At which biaxial strain in the (11-20) plane does the maximum zone-centre phonon frequency without LO shift of Li2NbBiO6 (R-3) come to 815.13 cm⁻¹, within 2.00 cm⁻¹? Calculations with PET-MAD-S 1.6 in UPET 0.3.1 answer this. Runs are possible at -3, -2, -1 and 0 % only.

At 0 %, the first calculation gives 786.40 cm⁻¹. The opening run takes the outermost setting and falls short of the target. No setting lies further out, so the next candidate is -1 %. It gives 801.39 cm⁻¹. The last two runs, joined by a straight line, point to about -1.9 %. The search takes -2 %, the nearest available, and obtains 814.62 cm⁻¹. This result is close enough to 815.13 cm⁻¹, and the search ends after three runs.